Adjustment of biaxial strain in the (10-10) plane to reach a chosen volume per atom for Al2GaInO6 (R3)

For Al2GaInO6 (R3), the biaxial strain in the (10-10) plane is sought at which the volume per atom comes to 9.924 Å³, with a tolerance of 0.020 Å³. Each run uses MACE-MPA-0 as implemented in MACE 0.3.16. The available runs are restricted to the settings -3, -2, -1 and 0 %.

A first calculation at 0 % gives 10.050 Å³. As the current value is too high and stretching a crystal usually gives it more volume, the search moves to -1 %. The result there is 9.928 Å³. The value is within the tolerance of the target, so the search stops here, after two runs in total.